The formation energy of crystals that contain cadmium and the search for a prescribed value

The aim is to identify, among 12 crystals that contain cadmium, one with a formation energy of -0.732 eV/atom within 0.070 eV/atom. The candidates are calculated one after the other with WC in SIESTA. The table below lists the mean nearest-neighbour distance of the candidates, as obtained in earlier calculations.

| candidate | structure | mean nearest-neighbour distance (Å) |
|---|---|---|
| Zn4CdSnO6 | R3 | 2.013 |
| ZnCdSn2Sb4 | I-4 | 2.728 |
| AlCdS2Cl | P2/m | 2.454 |
| Mg2ZnCd5O8 | Pm | 2.063 |
| Cd3Hg2SeS4 | R3m | 2.557 |
| CdZnS2 | P3m1 | 2.388 |
| GaCd2CuS4 | Cm | 2.353 |
| MgZn4CdO6 | R3 | 1.983 |
| Zn3CdSeS3 | R3m | 2.364 |
| MgZn2CdS4 | P3m1 | 2.379 |
| ZnCdSn2O6 | R3 | 2.079 |
| Cd2CoNiSb8 | P-1 | 2.574 |

The choice is guided by a trend seen in earlier results for crystals that contain cadmium: among them, a larger mean nearest-neighbour distance mostly goes with a higher formation energy.

The first candidate is ZnCdSn2Sb4, for which a formation energy of 0.051 eV/atom is obtained. To lower the result, a crystal with a smaller mean nearest-neighbour distance is required, and CdZnS2, with 2.388 Å, is selected. It gives -0.712 eV/atom. The target of -0.732 eV/atom is met within the tolerance, and the search among the crystals ends here.